# A target elastic constant C11 among crystals of three elements

The task is to pick from 11 crystals of three elements the one whose elastic constant C11 is 207 GPa, to within 10 GPa. Each candidate in turn is calculated with PBEsol, using CP2K.

Each candidate's mean nearest-neighbour distance, taken from earlier calculations:

| candidate | mean nearest-neighbour distance (Å) |
|---|---|
| CdPbSe2 (P3m1) | 2.729 |
| LiInSe2 (I4_1/amd) | 2.708 |
| CsLiI2 (P-3m1) | 3.272 |
| BaSnO3 (cubic perovskite) | 2.268 |
| SnPbO3 (cubic perovskite) | 2.241 |
| HfCdN2 (P3m1) | 2.166 |
| SrMoO3 (cubic perovskite) | 2.153 |
| V2FeW (Heusler) | 2.555 |
| CaSnO3 (cubic perovskite) | 2.204 |
| In2Ni3Au (P6/mmm) | 2.579 |
| LiYS2 (R-3m) | 2.699 |

For crystals of three elements, earlier results show that a larger mean nearest-neighbour distance mostly goes with a lower elastic constant C11. This guides the choice.

The first calculation, for V2FeW, gives an elastic constant C11 of 470 GPa. The result exceeds the target, so a larger mean nearest-neighbour distance is needed. CdPbSe2 has 2.729 Å and gives 46 GPa. A linear estimate from the last two points gives a mean nearest-neighbour distance of about 2.663 Å. Of those left, LiYS2 comes nearest, with 2.699 Å. It gives 122 GPa. The value is too low. Next comes In2Ni3Au, whose mean nearest-neighbour distance is smaller, at 2.579 Å. It gives 207 GPa. This is the crystal we looked for.